### Search for the biaxial strain in the (0001) plane at which ZrHfTe2Se2 (P-3m1) reaches a set volume per atom

At which biaxial strain in the (0001) plane does the volume per atom of ZrHfTe2Se2 (P-3m1) come to 28.6 Å³, within 0.1 Å³? I settle this with r2SCAN+D3(BJ) calculations in VASP. I can run the calculations only at the following settings: -1.5, 0, +1.5 and +3 %.

My first calculation is at +3 %, with a result of 29.2 Å³. The result so far is too high. Since stretching a crystal usually gives it more volume, I move to 0 %, which gives 27.9 Å³. I estimate the target at about +1.6 % with a straight line through the previous two runs. Running at +1.5 %, the nearest setting, I obtain 28.6 Å³. With this the target is met, and I close the search after three runs.

Below, the runs described in this protocol are given in the order in which I made them.

```
strain (%),volume per atom (Å³)
3,29.2
0,27.9
1.5,28.6
```